Searching films that contain iron for a given maximum atomic spin moment

Among 8 films that contain iron, I looked for one with a maximum atomic spin moment of 2.87 μB to within 0.08 μB, running PBEsol in GPAW 26.7.0 on one candidate after the other. For each candidate, the mean nearest-neighbour distance from earlier calculations is as follows.

\begin{tabular}{lrrr}
\hline
candidate & crystal structure & film & mean nearest-neighbour distance (Å) \\
\hline
Zr2Fe3Rh5(110) & – & 10 Å, Zr at the surface & 2.5694 \\
MnFeB2(010) & Pmc2\_1 & 4.0 Å & 1.8692 \\
FeSiGe(010) & Ima2 & 5.7 Å & 2.2923 \\
Fe3Ge(0001) & P6\_3/mmc & 8.3 Å & 2.4698 \\
KFeCl3(001) & Pnma & 14.2 Å & 2.5331 \\
VAlFeCo(110) & F-43m & 4.0 Å & 2.2778 \\
Fe3Co2Ni(100) & Cmmm & 7.6 Å & 2.4019 \\
FeNiB2(010) & Pmc2\_1 & 11.7 Å & 1.9260 \\
\hline
\end{tabular}

The choice follows a trend seen in earlier results for films that contain iron: those with a larger mean nearest-neighbour distance mostly have a larger maximum atomic spin moment as well.

The search begins with FeSiGe(010), which gives 1.07 μB.

That is too low, so the next pick has a larger mean nearest-neighbour distance: Zr2Fe3Rh5(110), with 2.5694 Å. It gives 3.04 μB.

Linearly, the last two results point to a mean nearest-neighbour distance near 2.5455 Å. The next candidate is KFeCl3(001), whose mean nearest-neighbour distance of 2.5331 Å is nearest, and it gives 3.42 μB.

KFeCl3(001) broke the rule of thumb and moved the result away from the target, so more than the mean nearest-neighbour distance is involved. The search continues. To bring the value down, the next candidate has a smaller mean nearest-neighbour distance: Fe3Co2Ni(100) (2.4019 Å). The result is 2.90 μB.

With this result inside the tolerance, the search is complete after four runs.